### Search for a prescribed mean nearest-neighbour distance among crystals that contain potassium

Which of 13 crystals that contain potassium has a mean nearest-neighbour distance of 3.0575 Å, within 0.0500 Å? We calculate the mean nearest-neighbour distance one candidate at a time with PBEsol in VASP. The mean atomic mass, already known, is listed for each candidate:

| candidate | structure | mean atomic mass (u) |
|---|---|---|
| Cs2RbKS6 | Cm | 58 |
| K2NaP | P6_3mc | 33 |
| KAgBr2 | P4/mmm | 77 |
| K3SbS3 | R3c | 48 |
| KI | Cmcm | 83 |
| KScSiO4 | P6_3 | 25 |
| KLiF2 | P4/mmm | 21 |
| KNa3Cl4 | Pm-3m | 31 |
| K3Ag3As2 | R-3m | 74 |
| Rb2K2Br2O | I4/mmm | 61 |
| KLi2CuS2 | P-6m2 | 30 |
| RbKAl2H8 | Cmmm | 16 |
| K2S2ClO4F | Pm | 26 |

Guided by earlier results, in which crystals that contain potassium with a higher mean atomic mass mostly show a larger mean nearest-neighbour distance, the search proceeds accordingly. For K3Ag3As2, the first candidate, the mean nearest-neighbour distance is 2.8736 Å. Too low. A higher mean atomic mass is needed, so KI (mean atomic mass 83 u) is calculated, giving 3.4780 Å. Linear estimation suggests a mean atomic mass of about 77 u. Among those left, KAgBr2 (77 u) is closest, with a result of 3.0266 Å. This crystal is the one sought, and the search ends.